### Screening films that contain scandium for a given electron affinity

This section describes how I searched 9 films that contain scandium for an electron affinity of 0.875 eV (within 0.100 eV), computing the electron affinity for each candidate in turn with r2SCAN in GPAW. Each candidate's band gap was already available from earlier calculations. I list them here.

| candidate | crystal structure | film | band gap (eV) |
|---|---|---|---|
| Sc4AlN5(010) | Immm | 4.4 Å | 1.22 |
| ScAsO4(110) | I4_1/amd | 9.5 Å | 4.12 |
| LuScAlN3(010) | Imm2 | 6.8 Å | 1.11 |
| ScCuTe2(11-20) | P3m1 | 6.4 Å | 0.72 |
| YSc5N6(010) | Cmmm | 6.8 Å | 0.65 |
| Sc2GeTe4(100) | I-4m2 | 5.9 Å | 0.93 |
| ScTaO4(010) | P-1 | 5.1 Å | 3.10 |
| YScInN3(010) | Imm2 | 9.5 Å | 1.66 |
| ScAlN2(010) | Cm | 10.1 Å | 2.90 |

For films that contain scandium, earlier calculations show that the electron affinity mostly falls as the band gap rises: a larger band gap usually comes with a smaller electron affinity. This guided my choice.

The electron affinity of LuScAlN3(010), the first candidate, is 2.609 eV. The value is above the target. Moving to a larger band gap, I calculated ScTaO4(010), whose band gap is 3.10 eV, and found 0.921 eV. That is within the tolerance of the target, and I stopped the search at this crystal.